Among 10 crystals that contain oxygen, one is sought whose band gap lies within 0.20 eV of 5.69 eV. The band gap is obtained candidate by candidate from LDA calculations in the unnamed code.

For all candidates the mean atomic mass is available in advance:

| candidate | structure | mean atomic mass (u) |
|---|---|---|
| PbO2 | P4_2/mnm | 80 |
| CO2 | Ima2 | 15 |
| LiTaO3 | Pnma | 47 |
| SiO2 | P4_2/mnm | 20 |
| TiO2 | P4_2/mnm | 27 |
| SiO2 | Ima2 | 20 |
| Al2O3 | Pnnm | 20 |
| SrHfO3 | cubic perovskite | 63 |
| B2O3 | Cmc2_1 | 14 |
| Hf2N2O | P2_1/m | 80 |

In earlier results for crystals that contain oxygen, those with a higher mean atomic mass have mostly shown a smaller band gap. The search makes use of this. The search begins with TiO2, which gives 1.86 eV. The value lies below the target, so B2O3, whose mean atomic mass of 14 u is lower, is calculated next, giving 8.57 eV. The result exceeds the target. The next candidate is therefore SiO2 (P4_2/mnm), whose mean atomic mass is higher at 20 u, and it yields 5.81 eV. This crystal meets the target within the tolerance and is the one sought, found after three runs.